For Nb3MoO8 (Cmmm), the biaxial strain in the (100) plane is changed until the volume per atom is 11.8 Å³, within 0.1 Å³. All runs are done with r2SCAN in VASP. Only the values -3, -2, -1 and 0 % can be sampled in the calculations.

At -3 %, the first run gives 11.2 Å³.

The value so far is too low. We know that stretching a crystal usually gives it more volume. The next run therefore used -2 %. It gave 11.4 Å³.

The last two runs, joined by a straight line, point to about 0.0 %. At 0 %, the nearest available setting, the result is 11.8 Å³.

The value is within the tolerance. No further runs are needed. The search took three runs.